Question: which shear strain between [001] and [110] gives Li2O (antifluorite) a mean nearest-neighbour distance of 1.984 Å, to within 0.001 Å? Runs with LAMMPS at the rigid-ion Morse level settle it. The possible settings are 0, +2.25, +4.5 and +6.75 %, and no others.

The first run, at +2.25 %, gives 1.993 Å.

This exceeds the target, but a single run cannot show the direction. At +4.5 %, the second run yields 1.984 Å. The target, 1.984 Å, is met within tolerance, and the search ends.